At which biaxial strain in the (001) plane does the mean nearest-neighbour distance of In3Ni2Pd (Cmmm) reach 2.6716 Å, give or take 0.0009 Å? Calculations with WC in SIESTA 5.4.2 can answer that. The possible settings are 0, +1, +2 and +3 %. Runs at other values are not an option.

We start at 0 % and get 2.6594 Å.

The value so far is too low. Since stretching a crystal usually moves its atoms apart, the next setting to try is +2 %, which gives 2.6719 Å.

With this result inside the tolerance, the search is complete after two runs.

An interpolation between the runs suggests that exactly 2.6716 Å would come at about +1.95 %.